We look for the strain along [100] under uniaxial stress that brings the transverse strain of PdPt3 (Cmmm) to -0.28 % (tolerance 0.04 %), calculating with PBEsol in GPAW. Keep in mind that runs are restricted to -1, -0.5, +0.5 and +1 %.

Run one is at -0.5 % and yields 0.18 %. The value so far is too high. Since a crystal that is stretched in one direction usually shrinks across it, the next setting to try is +0.5 %. It gives -0.19 %.

Closer, but not there yet. We continue to +1 % and get -0.39 %. Between +0.5 % and +1 % there are no other settings, and the target of -0.28 % lies between their results. Neither result is within the tolerance, so no setting fits. The best we have is +0.5 %, giving -0.19 %. A linear estimate places the target near +0.73 %.